Which of 10 crystals of four elements had an estimated Vickers hardness of 11 GPa, to within 1 GPa, was determined by calculating one candidate at a time with PET-OMat-S in UPET.

The bulk modulus of each candidate was known from earlier calculations and is listed in the table below.

| candidate | structure | bulk modulus (GPa) |
|---|---|---|
| Si4Ge5Sn2C | P3m1 | 64 |
| GaIn6As6P | R3m | 50 |
| Al3InSb3As | Cm | 49 |
| Al2Ga2Sb3As | Fmm2 | 50 |
| AlGa2As2P | I-4m2 | 66 |
| Si4GeSn2C5 | P3m1 | 138 |
| B3SbAsP | Cm | 123 |
| AlIn4As4P | Imm2 | 53 |
| AlGaIn2Sb4 | Cm | 40 |
| Ga2In2Sb3As | R3m | 42 |

The choice of candidates followed earlier results for crystals of four elements, in which a higher bulk modulus mostly came with a higher estimated Vickers hardness.

Calculation began with Ga2In2Sb3As, whose estimated Vickers hardness came out at 3 GPa.

The result fell short of the target, and Si4GeSn2C5, whose bulk modulus was 138 GPa, was chosen for its higher bulk modulus. It gave 12 GPa.

This was the crystal that had been looked for, and the search ended.